### Determination of the strain along [001] under uniaxial stress that yields a target volume per atom in TiSiO4 (Cmmm)

For TiSiO4 (Cmmm), the strain along [001] under uniaxial stress is sought that yields a volume per atom of 9.12 Å³, with a tolerance of 0.01 Å³. Answers are obtained from PBEsol calculations carried out with ABINIT. Runs could be performed exclusively at 0, +1.5, +3 and +4.5 %, and no intermediate settings were considered.

At +4.5 %, the first result is 9.22 Å³. The value obtained so far is too high. Since stretching a crystal usually gives it more volume, the next run used +3 %, which gave 9.17 Å³. A linear estimate from the last two runs gives about +1.5 %. The nearest setting that can be used is +1.5 %, yielding 9.12 Å³. The value thus meets the target of 9.12 Å³ within the stated tolerance, and the search ends here after three runs.